Goal: find the strain along [0001] under uniaxial stress at which the band gap of Cd3Se2S (P3m1) is 1.081 eV, give or take 0.008 eV. The calculations are done with r2SCAN in VASP. The available settings are 0, +1.2, +2.4 and +3.6 %, and no others can be run.

Starting at 0 %, we get 1.124 eV.
With the first run at one end of the range and its value too high, the remaining choices all lie on one side. Running +2.4 % gives 1.021 eV.
A straight line through the last two runs reaches the target at about +1.0 %. The nearest available setting is +1.2 %, which gives 1.076 eV.
This is close enough to the target of 1.081 eV, which ends the search after three runs.